TaNb2N3 (Amm2): setting work function by thickness of a film with (010) faces

This search looks for the thickness of a film with (010) faces at which the work function of TaNb2N3 (Amm2) comes to 4.185 eV, to within 0.010 eV. PBEsol calculations, run in Quantum ESPRESSO. The grid of settings is fixed at 4.4, 5.9, 7.3 and 8.8 Å, so every run has to use one of these.

Starting at 7.3 Å: 4.231 eV.
Above target. One run does not show which way to go, so 5.9 Å is tried next: 4.182 eV.
This result is close enough to 4.185 eV, and the search ends.